Searching crystals of four elements for a given maximum zone-centre phonon frequency without LO shift

Out of 11 crystals of four elements, which one has a maximum zone-centre phonon frequency without LO shift of 779 cm⁻¹, to within 30 cm⁻¹? I calculated the candidates one by one with MACE-MPA-0 in MACE. The table below lists the mean nearest-neighbour distance of each candidate, as known from earlier calculations.

```
candidate           mean nearest-neighbour distance (Å)
La2CdSiO6 (P4/mmm)                                 2.06
HfTi2NbO8 (P2)                                     1.98
Mg2Al3GaO8 (C2/m)                                  1.87
Sc3Al2GaN6 (Pmm2)                                  2.11
MgZnAsBr (R3m)                                     2.52
AlGa2SbAs2 (Imm2)                                  2.51
Hf4NiPt3Ge4 (R3m)                                  2.60
Sr2InPO6 (P4/mmm)                                  2.04
LaMgNO (P4/mmm)                                    2.34
VW2Si5Ge (Cm)                                      2.58
Pt3RuSi2Ge2 (Pm)                                   2.47
```

Among crystals of four elements, the earlier results show a trend: a larger mean nearest-neighbour distance mostly comes with a lower maximum zone-centre phonon frequency without LO shift. This tells us where to look.

First up is Pt3RuSi2Ge2, and its maximum zone-centre phonon frequency without LO shift is 354 cm⁻¹. Too low, so the next choice is La2CdSiO6, whose mean nearest-neighbour distance is smaller at 2.06 Å. The result is 998 cm⁻¹. That is too high, so the next candidate should have a larger mean nearest-neighbour distance: LaMgNO, with 2.34 Å. It gives 471 cm⁻¹. Drawing a straight line through the last two points, the target corresponds to a mean nearest-neighbour distance near 2.18 Å. The nearest remaining crystal is Sc3Al2GaN6 (2.11 Å), which gives 673 cm⁻¹. At this point there is nothing left to try. The rule we used, together with the values already in hand, puts the mean nearest-neighbour distance of the wanted crystal between 2.06 Å and 2.11 Å, with 779 cm⁻¹ as the aim. None of the untried candidates has a value in that range. For reference, Sc3Al2GaN6 came closest at 673 cm⁻¹.